The task is to find, among 12 crystals of space group P4/mmm that contain sulfur, a crystal with a Young's modulus of 73.8 GPa within 2.0 GPa. We calculate one candidate after another with r2SCAN, using VASP. From earlier calculations, I already know the mean nearest-neighbour distance of every candidate:

| candidate | mean nearest-neighbour distance (Å) |
|---|---|
| ScMnS2 | 2.60 |
| Ge2TeS | 2.86 |
| GeSnS2 | 2.81 |
| Sn3PbSe3S | 3.00 |
| K4SeS | 3.25 |
| SrCaS2 | 2.94 |
| Pb2SeS | 3.04 |
| WS2O | 2.12 |
| Sn3PbSeS3 | 2.95 |
| Pt2SeS | 2.57 |
| Sn2TeS | 3.06 |
| CdHgS2 | 2.75 |

Earlier results show a trend for crystals of space group P4/mmm that contain sulfur. When their mean nearest-neighbour distance is larger, their Young's modulus is mostly lower, so I let this guide the choice.

The search opens with ScMnS2, which gives 124.1 GPa. Since the last value is too high, the next candidate is Sn3PbSe3S, with a larger mean nearest-neighbour distance of 3.00 Å. We obtain 77.6 GPa. The last two results suggest, by a straight line, a mean nearest-neighbour distance of about 3.03 Å for the target. Among the candidates left, Pb2SeS (3.04 Å) is nearest, and its result is 78.8 GPa. Instead of approaching the target, the result for Pb2SeS moves away from it. So the mean nearest-neighbour distance is only part of the picture, and we carry on. With the result above the target, we turn to a larger mean nearest-neighbour distance. The candidate Sn2TeS has a mean nearest-neighbour distance of 3.06 Å and gives 72.7 GPa. This matches 73.8 GPa within the tolerance, so the search ends here after four runs.